Finding the biaxial strain in the (001) plane that gives Zn3Cd2TeSe4 (Imm2) a chosen band gap

The question now is at which biaxial strain in the (001) plane the band gap of Zn3Cd2TeSe4 (Imm2) reaches 1.30 eV, to within 0.01 eV. I answer it with HSEsol calculations in VASP. Before these calculations, the structures had been relaxed with another method, namely PBE. For this question I work with the settings -3, -1.5, 0, +1.5 and +3 % only, because those are the ones at which a run can be done.

I begin at -3 %, which gives 1.09 eV. Since the first run sat at the edge of the range and fell short, I can only move in one direction. I take 0 % and obtain 1.27 eV. I have not gone far enough yet, although the direction is right. At +1.5 % I get 1.30 eV. This is close enough to the target of 1.30 eV, and the search ends after three runs.